MgB2 (P6/mmm): adjusting the pressure to match a given Fermi velocity

The task: find the pressure at which MgB2 (P6/mmm) has a Fermi velocity of 8.392 ×10⁵ m/s, give or take 0.008 ×10⁵ m/s. Each trial is a PBE calculation run in GPAW. For this exercise, a calculation can be done at 0, 3, 6 and 9 GPa, but not in between or beyond these values.

Our first try is at 6 GPa, and it comes out at 8.450 ×10⁵ m/s.

That is too high. From one run we cannot tell which way to go, so we try 0 GPa next. It gives 8.336 ×10⁵ m/s.

Using a linear estimate through the last two points gives about 2.9 GPa. The nearest setting is 3 GPa, and there the value is 8.394 ×10⁵ m/s.

The result falls within the tolerance, so the search is finished after three runs.